# The volume per atom of CaMg2Bi2 (P-3m1) as a function of biaxial strain in the (0001) plane

The task is to find the biaxial strain in the (0001) plane at which CaMg2Bi2 (P-3m1) has a volume per atom of 29.71 Å³, to within 0.03 Å³. The calculations use PBEsol in GPAW 26.7.0. Only the settings -0.5, 0, +0.5 and +1 % are available for runs.

At 0 %, the first calculation yields 29.49 Å³. It is known that stretching a crystal usually gives it more volume. The value so far is too low, so the next run uses +1 %, with a result of 29.88 Å³.

Fitting a straight line to the last two results puts the target near +0.56 %. The run at +0.5 %, the nearest setting, gives 29.69 Å³. This falls within the tolerance. The search is complete after three runs.